# Crystals of space group P2_1/c: screening by minimum direct gap

Among 14 crystals of space group P2_1/c, one with a minimum direct gap of 5.57 eV within 0.20 eV is sought. HSE06@PBE calculations in GPAW treat one candidate at a time. Structures used here come from an earlier relaxation with PBE.

For every candidate the mean atomic mass is available beforehand:

| candidate | mean atomic mass (u) |
|---|---|
| LiYO2 | 32 |
| GePSe3 | 68 |
| SnPO3 | 40 |
| ZrO2 | 41 |
| Cs2Se | 115 |
| Y2ZrZnO6 | 43 |
| MgSiO3 | 20 |
| SrPSe3 | 71 |
| BaBeS4 | 46 |
| ZnGeN2 | 42 |
| AgP2 | 57 |
| NbNO | 41 |
| MgBeTe4 | 91 |
| MgBeSe4 | 58 |

In earlier results for crystals of space group P2_1/c, those whose mean atomic mass is higher mostly have a smaller minimum direct gap. The selection follows this rule, restricted to crystals of space group P2_1/c. The search begins with MgSiO3, whose minimum direct gap comes out at 6.50 eV. This is too high, so a crystal with a higher mean atomic mass is next: LiYO2, with 32 u. It gives 5.73 eV. This crystal is the one that was looked for. No further candidates are checked.